Looking among crystals that contain zinc for a given band gap

Aim: find which of 12 crystals that contain zinc reaches a band gap of 1.8 eV, give or take 0.1 eV. Method LDA, program Quantum ESPRESSO, one crystal at a time. The structures were relaxed beforehand with PBEsol, not with the method used here.

Known mean atomic mass of each candidate:

| candidate | structure | mean atomic mass (u) |
|---|---|---|
| ZnSe | zinc blende | 72.18 |
| Zn2Al3InO8 | R-3m | 32.47 |
| Zn3Be2Se4S | I-4m2 | 56.21 |
| ZnCdSe2 | P3m1 | 83.93 |
| ZnCoSe2 | Cm | 70.56 |
| Zn6HgPbS8 | P3m1 | 66.03 |
| MgZnSe2 | P3m1 | 61.91 |
| ZnCd2N2 | I4/mmm | 63.64 |
| ZnAlPS | R3m | 38.85 |
| Zn3W | Cu3Au type | 95.00 |
| ZnS | wurtzite | 48.72 |
| ZnHgO2 | R3m | 74.49 |

In earlier results for crystals that contain zinc, mean atomic masses and band gaps mostly move in opposite directions, a higher mean atomic mass with a smaller band gap. That guides which candidate I try.

1. I begin with ZnS and get 2.0 eV.
2. The result is too high. Next is Zn3Be2Se4S, with a mean atomic mass of 56.21 u, which is higher. It gives 1.8 eV.

That is the one. I stop here.